We calculate the electron affinity of 15 single layers one by one with PBEsol in ABINIT 10.8.3 until one lands within 0.08 eV of 4.66 eV. These calculations use structures previously relaxed with PBE. We already know the band gap of each candidate from earlier calculations, listed here.

```
candidate,band gap (eV)
CuBr,1.51
InI,2.07
WMoSe4,1.47
PtS2,1.71
InSe,1.34
PtTe2,0.73
CuCl,1.47
WMoTe4,1.07
InBr,2.33
GaN,2.16
VTe2,0.20
CuI,2.04
AlN,2.93
InS,1.59
InTe,1.28
```

Among single layers, those with a larger band gap mostly have a smaller electron affinity, according to earlier results. We use this to choose the next candidate. The first candidate is InS, with an electron affinity of 4.77 eV. That is too high, so the next candidate has a larger band gap: PtS2, at 1.71 eV. It gives 4.64 eV. This crystal fits the target of 4.66 eV, and the search stops here.